Question: which of 8 crystals of space group Cmm2 has a shear modulus of 20.9 GPa, within 4.0 GPa? Method: PBE in the unnamed plane-wave code, one candidate per run.

Earlier calculations provide these values of the mean nearest-neighbour distance:

```
candidate      mean nearest-neighbour distance (Å)
NbWMo2                                       2.734
Y2Al3In3N8                                   2.052
NaSc3HgSb2As2                                2.752
BaZrAg2Te4                                   2.847
Al2In2AsP3                                   2.458
Zn3CdTe2S2                                   2.496
Y2Sc3In3N8                                   2.280
HfSiGeSnO8                                   1.883
```

Earlier results for crystals of space group Cmm2 show that a larger mean nearest-neighbour distance mostly goes with a lower shear modulus. This guides the choice of candidates.

First candidate: HfSiGeSnO8, with a shear modulus of 113.6 GPa. Above the target. The search turns to Zn3CdTe2S2, whose mean nearest-neighbour distance is 2.496 Å, a larger value. Its result is 22.3 GPa. This crystal is the match. The search took two runs.